At which share of Si replaced by Bi does the distance to the site's neighbours of TiTaSi4 (P2_1/m) reach 2.769 Å, within 0.010 Å? This was determined with PET-OMat-S calculations in UPET. Only the settings 0, 3.12, 6.25 and 12.5 % were accessible in the calculations.

Starting at 12.5 %, the calculation yields 2.914 Å. At the outermost setting the value already exceeded the target, which leaves settings on one side only. Of these, 6.25 % is run next, with a result of 2.794 Å. Since the previous step helped but fell short, 0 % is tried next and gives 2.548 Å. With the target enclosed by the values at 0 % and 6.25 %, an intermediate setting, 3.12 %, is chosen, yielding 2.764 Å. This lies within the tolerance, so the search ends here. Between the runs, interpolation gives about 3.64 % as the setting for exactly 2.769 Å.